### Identifying one of the crystals of two elements with a specified elastic constant C11

Target for this search: an elastic constant C11 of 241.1 GPa, within 10.0 GPa, among 9 crystals of two elements. The candidates are calculated one by one with LDA in SIESTA 5.4.2. The mean nearest-neighbour distance of each candidate is known from earlier calculations and is listed below.

```json
[
  {"candidate": "HgSe (zinc blende)", "mean nearest-neighbour distance (Å)": 2.64},
  {"candidate": "NbGe (rock salt)", "mean nearest-neighbour distance (Å)": 2.59},
  {"candidate": "AlRu (CsCl type)", "mean nearest-neighbour distance (Å)": 2.56},
  {"candidate": "GaSb (zinc blende)", "mean nearest-neighbour distance (Å)": 2.63},
  {"candidate": "TiAs (rock salt)", "mean nearest-neighbour distance (Å)": 2.55},
  {"candidate": "Si7Pb (I-42m)", "mean nearest-neighbour distance (Å)": 2.38},
  {"candidate": "SiC (R-3m)", "mean nearest-neighbour distance (Å)": 1.75},
  {"candidate": "ScGe (rock salt)", "mean nearest-neighbour distance (Å)": 2.70},
  {"candidate": "IrO2 (rutile)", "mean nearest-neighbour distance (Å)": 1.94}
]
```

Among crystals of two elements, a larger mean nearest-neighbour distance has in earlier results mostly gone with a lower elastic constant C11, and the selection is made accordingly. For SiC, the first candidate, the calculation gave 482.1 GPa. Too high. Following the rule of thumb, Si7Pb was chosen next for its larger mean nearest-neighbour distance of 2.38 Å, and it gave 131.8 GPa. The value lies below the target. The next calculation was for IrO2, which has a smaller mean nearest-neighbour distance (1.94 Å), and the result was 362.6 GPa. The search ends here without a match. On the results so far and the rule that guided the search, the wanted crystal should have a mean nearest-neighbour distance between 1.94 Å and 2.38 Å, yet none of the untried candidates falls in that range. The closest result was that of Si7Pb, at 131.8 GPa.